**Finding a target band gap among crystals of space group R3**

I look among 12 crystals of space group R3 for one with a band gap of 2.858 eV, within 0.100 eV. Each candidate is calculated separately with LDA in VASP. All calculations start from structures relaxed with another method, PBEsol. The following table gives the known mean atomic mass of every candidate.

| candidate | mean atomic mass (u) |
|---|---|
| Y3AlO6 | 39 |
| ScGaIn2O6 | 44 |
| GaCo4Ge3 | 65 |
| FeRuBi2O6 | 67 |
| Cd2GeSnO6 | 51 |
| GaInO3 | 47 |
| Li4TaNb3O12 | 34 |
| Zn2GeSnO6 | 42 |
| ZrCdAu6Se6 | 133 |
| Si3Ge3N8 | 30 |
| Ti2CoNiO6 | 31 |
| Al4NiPt3 | 94 |

Among crystals of space group R3, earlier results show that a higher mean atomic mass mostly comes with a smaller band gap. So I use the mean atomic mass to decide which candidate to try. My first calculation is for FeRuBi2O6, which gives 0.000 eV. The result is below the target. I therefore choose Ti2CoNiO6, with a lower mean atomic mass of 31 u, and get 0.000 eV. I need a higher value, so I go to a crystal with a lower mean atomic mass. For Si3Ge3N8, with 30 u, I get 2.927 eV. With this result I have found the crystal I was looking for.